At which share of Al replaced by Ga does the mean nearest-neighbour distance of AlN (rock salt) reach 2.0708 Å, within 0.0050 Å? Calculations with r2SCAN in GPAW 26.7.0 answer this. Runs are possible only at 0, 25, 50, 75 and 100 %.

A first calculation at 25 % yields 2.0513 Å. This is below the target. To learn which way to go, a second run is made at 50 %. It gives 2.0743 Å. This is within the tolerance. The search ends.